The task is to find the share of Co replaced by Cu at which the density of Co (fcc) reaches 8.849 g/cm³, within 0.010 g/cm³. Calculations with PBE in VASP answer it. The search is limited to 0, 25, 50, 75 and 100 %. Runs cannot be made at any other setting.

At 25 %, the first calculation gives 8.920 g/cm³.

The value is above the target. One run does not show which way to go. So a second run is made at 0 %, giving 8.997 g/cm³.

The last two runs suggest, on a straight line, a setting of about 48 %. The nearest available one is 50 %. At 50 %, the value is 8.850 g/cm³.

The result meets the target of 8.849 g/cm³ within the tolerance. The search stops after three runs.